We search 13 crystals of space group Pm for a minimum direct gap of 4.3 eV, within 0.1 eV. Each candidate is calculated in turn with r2SCAN in VASP. These calculations start from structures relaxed beforehand with PBEsol.

The mean atomic mass of each candidate is already known. The table lists it.

```
candidate,mean atomic mass (u)
La8Se3S3N4,83.36
Al3Ga3In2N8,39.49
Zn3CdS4,54.60
ZrHf2GeO8,54.07
BiSbTe2S,123.60
Zn3CdTe4,102.37
LiNbAlBiO6,43.18
Zn3CdSe4,78.05
ZrHfSn2O8,52.93
Mg2Sc2AlGaO8,25.94
HfSi2SnO8,40.11
Al2InSbN4,43.32
Si3GeSn2N8,36.17
```

Among crystals of space group Pm, earlier results link a higher mean atomic mass to a smaller minimum direct gap in most cases. This guides the search.

1. Zn3CdTe4 is calculated first. It gives 1.6 eV.
2. Too low. The next candidate should have a lower mean atomic mass. Si3GeSn2N8, at 36.17 u, gives 2.4 eV.
3. The result is too low. We turn to a lower mean atomic mass and choose Mg2Sc2AlGaO8 (25.94 u). It yields 4.4 eV.

This is the crystal that was sought.